Which of 12 crystals that contain aluminium has a band gap of 3.4 eV, to within 0.2 eV? Candidates are calculated one after another with r2SCAN+D3(BJ)-ATM in the unnamed plane-wave code.

The table below shows the volume per atom of each candidate, as obtained in earlier calculations.

| candidate | structure | volume per atom (Å³) |
|---|---|---|
| AlGa2As3 | Imm2 | 22.55 |
| Al2GaSb3 | P3m1 | 28.91 |
| AlIn2N3 | Cm | 13.57 |
| LaScAl2O6 | R32 | 10.20 |
| BaZrAl2O6 | R32 | 10.77 |
| K2Al2Sb2O7 | P-3m1 | 16.89 |
| Sr2TaAlO6 | Fm-3m | 11.73 |
| GaAlAs2 | P-4m2 | 22.58 |
| YAlGaInO6 | R3 | 10.58 |
| AlGaTeSe2 | R3m | 23.63 |
| MgZnAl4O8 | F-43m | 9.37 |
| AlCu8 | I4/mmm | 11.59 |

In earlier results for crystals that contain aluminium, those with a larger volume per atom have, for the most part, a smaller band gap. The selection of candidates takes this into account.

LaScAl2O6 is taken as the starting candidate, and its band gap is found to be 4.2 eV. With the value too high, AlIn2N3 is chosen next for its larger volume per atom of 13.57 Å³. The calculation returns 1.1 eV. Linear estimation from the two latest results points to a volume per atom near 11.07 Å³. The remaining candidate closest to this is BaZrAl2O6 (10.77 Å³), for which the result is 3.5 eV. This crystal therefore meets the target of 3.4 eV within the tolerance and is the one sought.